To find which of 11 crystals that contain lead had a transverse speed of sound of 3.102 km/s (tolerance 0.050 km/s), I calculated the transverse speed of sound candidate by candidate using the unnamed plane-wave code with LDA. Each candidate's mean atomic mass was known in advance and is given here.

```
candidate          structure  mean atomic mass (u)
HfTi2Pb3O9                Cm                 69.32
HfSnPb2O6               C2/m                 80.76
Pb4ICl7                   Pm                100.32
PbTe               rock salt                167.40
GeSnPb2Se4            P4/mmm                115.20
Mn3Ge2Pb              P6/mmm                 86.21
Ge2SnPbSe4            P4/mmm                 98.38
Si2Pb3C                I-4m2                114.96
HfPbO3      cubic perovskite                 86.74
Sn2Pb2Se3S            I4/mmm                115.10
TiRuPb2O6             P4/mmm                 65.93
```

Earlier results for crystals that contain lead showed that those with a higher mean atomic mass mostly had a lower transverse speed of sound, so I used that to guide the choice.

My first pick was Sn2Pb2Se3S, with a result of 2.120 km/s. The result was below the target, so the next candidate needed a lower mean atomic mass. I chose TiRuPb2O6 (65.93 u), which gave 3.101 km/s. Since that was close enough to 3.102 km/s, this crystal was the one sought.